At which biaxial strain in the (001) plane does the density of Ga3Fe (P4_2/mnm) reach 6.92 g/cm³, within 0.01 g/cm³? PBEsol calculations in GPAW answer this. The accessible settings are limited to -1.2, 0, +1.2 and +2.4 %.

The first run, at 0 %, gives 7.06 g/cm³.

The current value is too high, and stretching a crystal usually lowers its density. This points to +1.2 % as the next setting. It gives 6.98 g/cm³.

A straight line through the last two runs reaches the target at about +2.1 %. The nearest available setting, +2.4 %, gives 6.91 g/cm³.

The value falls within the tolerance, and no further runs are needed.

The complete list of runs, in the sequence they were carried out, is given here.

| strain (%) | density (g/cm³) |
|---|---|
| 0 | 7.06 |
| 1.2 | 6.98 |
| 2.4 | 6.91 |